This section reports on a search among 13 crystals that contain hafnium for one with a volume per atom of 21.113 Å³, with a tolerance of 0.400 Å³. Each candidate is calculated in turn with PBE in Quantum ESPRESSO 7.5.

Each candidate's mean atomic mass, known beforehand, is given in the following table.

| candidate | mean atomic mass (u) |
|---|---|
| ZrHf2MoN4 (P4mm) | 75.02 |
| Hf2InAuO6 (P4/mmm) | 76.48 |
| ZrHf3Ni7Ge6 (R-3m) | 86.67 |
| HfTi3O8 (P2/m) | 37.51 |
| HfSnPb2O6 (P4/mmm) | 80.76 |
| BaHfCCl (R3m) | 90.82 |
| HfNbAlC (P-3m1) | 77.60 |
| HfTiO4 (I4_1/a) | 48.39 |
| ZrHf (R-3m) | 134.86 |
| Hf2TiSnO8 (P2) | 54.30 |
| ZrHfGeSnO6 (R3m) | 55.70 |
| HfMoP2 (Imm2) | 84.10 |
| HfGeO4 (P4/mmm) | 52.52 |

The choice among the candidates draws on earlier results for crystals that contain hafnium, in which those with a higher mean atomic mass mostly also have a larger volume per atom. The search started from ZrHfGeSnO6, for which the calculated volume per atom is 14.775 Å³. The result lies below the target. Accordingly, BaHfCCl was selected, whose mean atomic mass of 90.82 u is higher. Its calculation yielded 20.897 Å³. This crystal meets the requirement, and the search is accordingly closed.